Using PBEsol in GPAW, I calculated the band gap for one candidate at a time, to find which of 11 crystals of space group C2/m that contain oxygen reaches 1.174 eV within 0.100 eV.

The table below lists the formation energy of each candidate, as known from earlier calculations.

```
candidate,formation energy (eV/atom)
Ge3SnO8,-1.73
ZrSiGe2O8,-2.35
CuSnO3,-1.13
ScInSi2O7,-2.74
Mg2As2O7,-1.87
Ca2HfRuO6,-2.62
Cr2CuAgO4,-1.36
FeNiO2,-0.73
FeRuBi2O6,-0.99
Hf4SnO10,-3.10
ZnSnO2,-1.11
```

To choose the next candidate, I relied on earlier results for crystals of space group C2/m that contain oxygen: those with a higher formation energy mostly show a smaller band gap.

I began with FeRuBi2O6, whose band gap came out as 0.000 eV. That is too low, so I took a crystal with a lower formation energy next: Ge3SnO8, with a formation energy of -1.73 eV/atom. It gave 1.192 eV. This crystal is therefore the one sought, found after two runs.